I searched for the biaxial strain in the (001) plane at which the mean nearest-neighbour distance of Ba2SnPbO6 (P4/mmm) is 2.2453 Å, give or take 0.0010 Å, using PET-MAD-S 1.6 in UPET 0.3.1. The setup allows runs at -2.25, -1.5, -0.75 and 0 %, but not at any other setting.

First I tried 0 % and got 2.2545 Å.

With the current value too high, and given that stretching a crystal usually moves its atoms apart, the sensible next step was -0.75 %. It produced 2.2454 Å. That was close enough, so the search ended after two runs.